## Selecting from crystals of space group I-42d by band gap

The search covers 13 crystals of space group I-42d. Sought: a band gap of 1.038 eV within 0.100 eV, calculated with TASK in GPAW, one candidate per run. The crystal structures were relaxed beforehand with HSE06.

Known in advance for all candidates: the mean atomic mass.

\begin{tabular}{lr}
\hline
candidate & mean atomic mass (u) \\
\hline
ZnGeP2 & 50.0 \\
CdGeP2 & 61.7 \\
AgInTe2 & 119.5 \\
GaCuSe2 & 72.8 \\
AlAuTe2 & 119.8 \\
AlCuTe2 & 86.4 \\
Mg2GeO4 & 26.5 \\
ScAgS2 & 54.2 \\
GeS2 & 45.6 \\
ZnSiSb2 & 84.2 \\
GeSe2 & 76.9 \\
AlCuSe2 & 62.1 \\
ScCuS2 & 43.2 \\
\hline
\end{tabular}

Among crystals of space group I-42d, those with a higher mean atomic mass have mostly had a smaller band gap in earlier results. The choice follows this trend. For GeSe2, calculated first, the result is 2.607 eV. Since the value is above the target, AgInTe2 follows, with its higher mean atomic mass of 119.5 u. It gives 1.068 eV. This crystal is the one sought. Search complete.